This brief records a search for the biaxial strain in the (0001) plane that brings the minimum direct gap of AlN (wurtzite) to 3.85 eV, to within 0.04 eV, using PBE as implemented in VASP 6.6.1. Calculations are available only at the following settings: -2, -1, 0, +1 and +2 %.

At 0 %, the initial calculation yields 4.06 eV.

The first value lies above the target. To determine which way to proceed, a second calculation is made at −2 %, giving 4.39 eV.

A straight line through the last two runs reaches the target at about +1.3 %. The nearest available setting, +1 %, gives 3.85 eV.

This meets the target within the tolerance. The search concludes after three runs.